Using Quantum ESPRESSO 7.5 with PBE, we change the biaxial strain in the (010) plane for Bi7As3 (Cm) until its density lies within 0.020 g/cm³ of 8.729 g/cm³. Runs can be done only at -3, -2, -1 and 0 %.

The run at 0 % comes first and returns 8.607 g/cm³.

The value so far is too low. Since stretching a crystal usually lowers its density, the next setting is -1 %, which gives 8.723 g/cm³. The result is close enough to 8.729 g/cm³, and the search ends here.